A screen of films with (100) faces for a chosen ionisation energy

The search covers 10 films with (100) faces. Target: an ionisation energy of 8.094 eV, within 0.100 eV. Each run is one r2SCAN calculation in VASP 6.6.1 for one candidate. From earlier calculations, the mean nearest-neighbour distance of each candidate is known:

```
candidate       crystal structure    film  mean nearest-neighbour distance (Å)
Ga2InAs2P(100)               Imm2   4.1 Å                                 2.37
Ga3In2Sb5(100)               Imm2   8.9 Å                                 2.69
HfSnO4(100)                  C2/m   5.3 Å                                 2.04
HfO2(100)                  Pca2_1  10.4 Å                                 1.99
ZrO2(100)                    C2/m   6.3 Å                                 2.01
HfSiO4(100)               P-42_1m   6.7 Å                                 1.69
Zn2CdSeS2(100)              I-4m2   4.0 Å                                 2.32
NbVBi2O8(100)               I-4m2  11.1 Å                                 1.87
ZrHfS4(100)                 I-4m2  10.1 Å                                 2.43
GeSnO4(100)               P-42_1m   4.6 Å                                 1.80
```

Earlier results for films with (100) faces give a useful rule. A larger mean nearest-neighbour distance mostly comes with a lower ionisation energy. So the mean nearest-neighbour distance guides the choice. The search begins with Ga2InAs2P(100), which gives 5.528 eV. Below the target. Next candidate: HfSiO4(100), with a smaller mean nearest-neighbour distance of 1.69 Å. Result: 8.160 eV. That matches the target. The search stops here.